Worked example: searching films that contain tantalum for a given work function

Among 9 films that contain tantalum, we search for one with a work function of 4.85 eV within 0.03 eV, calculating each candidate separately with PBEsol in VASP 6.6.1. Before starting, we collect the mean nearest-neighbour distance of each candidate from earlier calculations in a table.

```
candidate     crystal structure                    film  mean nearest-neighbour distance (Å)
TiTaRu2(110)             P4/mmm                   8.7 Å                               2.6048
Ta2CN(11-20)               P3m1                   4.8 Å                               2.0136
TaFeSb(110)        half-Heusler                   6.2 Å                               2.4757
Ta3Ru(110)               P4/mmm                   4.5 Å                               2.5789
TaNbP2(010)                Imm2                   5.0 Å                               2.4394
TaVC(11-20)                P3m1                   4.5 Å                               2.0090
TaNbRu2(110)             P4/mmm                   6.4 Å                               2.6408
ZrTaSi4(110)                  –  7 Å, Ta at the surface                               2.5010
TaNbSb2(010)               Imm2                   3.7 Å                               2.7212
```

Among films that contain tantalum, earlier results show that the work function is mostly larger where the mean nearest-neighbour distance is larger. This rule guides the search.

We begin with TaFeSb(110) and obtain 4.28 eV. To bring the value up, the next candidate has a larger mean nearest-neighbour distance: TaNbSb2(010) (2.7212 Å). It returns 4.87 eV. This is the crystal we were looking for, so the search ends.